To find which of 11 crystals of space group P4/mmm reaches a Young's modulus of 262.0 GPa within 10.0 GPa, the candidates are calculated one after another with VASP at the PBEsol level. Previous calculations have established the volume per atom for each candidate, and the table that follows gathers these results.

| candidate | volume per atom (Å³) |
|---|---|
| RbScHf2O6 | 14.685 |
| Sr2TeO | 28.390 |
| CsN3 | 22.027 |
| Ga2CoRu | 12.457 |
| Sr2HfNbO6 | 13.362 |
| InAg2Au | 17.777 |
| Al4CuPt | 16.674 |
| NbCoRu2 | 13.397 |
| TiMoCN | 9.783 |
| NiPt2Re | 13.767 |
| Ba2ZrHfO6 | 14.529 |

For crystals of space group P4/mmm, earlier results show that the volume per atom and the Young's modulus mostly move in opposite directions, with a larger volume per atom usually coinciding with a lower Young's modulus, and the search made use of this. The first candidate is TiMoCN, whose Young's modulus comes out as 408.0 GPa. As the result exceeds the target, the search turns to a crystal with a larger volume per atom, namely Al4CuPt (16.674 Å³), and obtains 120.5 GPa. Joining the last two results by a straight line suggests a volume per atom near 13.282 Å³. The nearest remaining candidate is Sr2HfNbO6, with 13.362 Å³, for which the result is 239.3 GPa. A straight line through the last two results puts the target at a volume per atom of about 12.729 Å³. Of the remaining candidates, Ga2CoRu comes nearest with 12.457 Å³, and it gives 254.7 GPa. This value matches the target of 262.0 GPa within the tolerance, so this crystal is the one sought.